The task is to find the pressure at which Mg2Co3Cu3C2 (P-4m2) has a mean nearest-neighbour distance of 2.064 Å, to within 0.001 Å. The calculations use PET-OMat-S in UPET 0.3.1. Calculations are available only at the following settings: 0, 2.5, 5 and 7.5 GPa.

A first calculation at 5 GPa yields 2.054 Å. Because pressure usually brings the atoms closer together, a result that is too low tells us which side to search on. The next run uses 2.5 GPa and gives 2.064 Å. This is within the tolerance, so the search ends here.